The task is to identify, among 16 crystals of four elements, a crystal whose band gap equals 1.256 eV within 0.200 eV. Calculations are performed with PBE in GPAW for one candidate at a time. All calculations start from crystal structures that had been relaxed beforehand with PBEsol.

For every candidate the mean atomic mass is known in advance, and it is given in the table below.

| candidate | mean atomic mass (u) |
|---|---|
| TiNb5Cr2C4 (Pm) | 55.37 |
| CsRbPb2Br6 (P4/mmm) | 111.22 |
| TaNb3V2C3 (Cm) | 66.40 |
| Ni3PtSi2Ge2 (Pm) | 71.57 |
| Cd2HgSeS2 (Imm2) | 94.75 |
| ScAlIn2O6 (R3) | 39.76 |
| HfSiGe2O8 (C2/m) | 39.99 |
| Al2In2S5O (C2) | 45.99 |
| Al2Ga4As3P3 (Pm) | 54.21 |
| TiAg4Se2S2 (P-42_1m) | 77.93 |
| AlAs2P2N (P3m1) | 42.13 |
| BaZrP2O8 (P-3m1) | 34.87 |
| K2MgH2F2 (I4/mmm) | 20.36 |
| Ni6IrRuSi8 (Pm) | 54.38 |
| Sc2TaNbO8 (P2) | 40.98 |
| LaY2NbO7 (Cmcm) | 47.42 |

Earlier results for crystals of four elements show that those with a higher mean atomic mass mostly have a smaller band gap, and this guides the choice of the next candidate.

1. For HfSiGe2O8, with which the search opens, the result is 2.405 eV.
2. Because the last result is too high, we move to Ni6IrRuSi8, whose mean atomic mass of 54.38 u is higher. The calculation yields 0.000 eV.
3. From the last two results on a straight line, the target lies at about 46.86 u in mean atomic mass. The run on LaY2NbO7 (47.42 u) gives 3.044 eV.
4. The straight line through the last two results hits the target near 51.51 u in mean atomic mass. Of the crystals left, Al2Ga4As3P3 is nearest, with 54.21 u. It comes out at 1.285 eV.

With this value inside the tolerance, the crystal sought has been found, and the search ends after four runs.